Among 8 crystals that contain oxygen, one with a maximum zone-centre phonon frequency without LO shift of 854.60 cm⁻¹, within 8.00 cm⁻¹, is sought. Calculations with rigid-ion Morse in LAMMPS are run one candidate at a time. The table below shows the mean nearest-neighbour distance for each candidate. The values come from earlier calculations.

```
candidate	structure	mean nearest-neighbour distance (Å)
BaCaSn2O6	I-42m	2.169
SrTiO3	P6_3/mmc	2.080
LiAlSn2O6	Pmm2	1.944
Sc2SiGeO7	Cm	1.731
Si3SnO8	P-4m2	1.631
Mg2GeO4	I-42d	1.795
TiSiO4	P-42_1m	1.856
ZrGeO4	P2_1/c	1.911
```

We choose candidates using a trend in earlier results for crystals that contain oxygen. In these, the maximum zone-centre phonon frequency without LO shift is mostly lower when the mean nearest-neighbour distance is larger.

1. First, TiSiO4 is calculated. The result is 961.53 cm⁻¹.
2. Too high. A crystal with a larger mean nearest-neighbour distance is next. SrTiO3 has 2.080 Å and gives 871.33 cm⁻¹.
3. A straight line through the last two points suggests a mean nearest-neighbour distance of about 2.122 Å. The candidate left that comes nearest is BaCaSn2O6, with 2.169 Å. It gives 842.38 cm⁻¹.

The screening stops here with no hit. By the guiding rule and the data so far, the mean nearest-neighbour distance of the wanted crystal should lie between 2.080 Å and 2.169 Å. Among the untried candidates, none has a mean nearest-neighbour distance in this window. The closest value came from BaCaSn2O6: 842.38 cm⁻¹.